At what uniaxial strain along z does the shortest interatomic distance of GaCuSe2 (chalcopyrite) reach 2.381 Å, within 0.001 Å? We answer this with PBEsol calculations in the unnamed code. Runs are limited to -2.25, -1.5, -0.75 and 0 %, and no intermediate settings are available.

The initial calculation at −2.25 % yields 2.363 Å.

Physically, stretching a crystal usually moves its atoms apart. As the value so far is too low, the next run was made with −0.75 %, which yields 2.375 Å.

The last two results define a straight line that meets the target at about 0.00 %. At 0 %, the nearest setting available, the value is 2.381 Å.

This lies within the tolerance, and the search is complete after three runs in total.